We look for the pressure at which ZrSnPb2O6 (Amm2) has a density of 8.94 g/cm³, within 0.02 g/cm³, using r2SCAN calculations in GPAW. Calculations are available only at the following settings: 0, 3, 6 and 9 GPa.

At 0 GPa, the result is 8.45 g/cm³. So far the result is too low. It is known that pressure raises the density. The search therefore continues with 3 GPa and obtains 8.62 g/cm³.

A straight line through the last two runs reaches the target at about 8.6 GPa. The nearest available setting is 9 GPa, which gives 8.94 g/cm³. The search is complete, since the result now meets the target of 8.94 g/cm³ within the tolerance. It used three runs.